## Locating the biaxial strain in the (001) plane at which TaCrO4 (I4_1md) reaches a set mean nearest-neighbour distance

The task is to find the biaxial strain in the (001) plane that puts the mean nearest-neighbour distance of TaCrO4 (I4_1md) at 1.9541 Å, with a tolerance of 0.0006 Å. We calculate with PBEsol, using VASP. The available settings are 0, +1, +2 and +3 %. There are no runs at any other setting.

Starting point: +1 %, which gives 1.9463 Å. We know that stretching a crystal usually moves its atoms apart. With the current value too low, that points to +3 %, and the run there gives 1.9538 Å. Inside the tolerance. The search finishes after two runs.